Adjusting strain along [11-20] under uniaxial stress to bring YB2 (P6/mmm) to a target density

Question: at which strain along [11-20] under uniaxial stress does the density of YB2 (P6/mmm) reach 5.10 g/cm³, within 0.01 g/cm³? I answer it with PBEsol calculations in VASP. I can only run the calculations at -1, 0, +1 and +2 %.

First run at 0 %: 5.18 g/cm³. Stretching a crystal usually lowers its density. With the current value too high, that points me to +1 %, and the run there gives 5.14 g/cm³. Drawing a straight line through the last two results, I expect the target near +2.0 %. I run the closest setting, +2 %, and get 5.10 g/cm³. Close enough to 5.10 g/cm³. I stop the search after three runs.

Table of all runs so far, in the order made:

\begin{tabular}{lr}
\hline
strain (\%) & density (g/cm³) \\
\hline
0 & 5.18 \\
1 & 5.14 \\
2 & 5.10 \\
\hline
\end{tabular}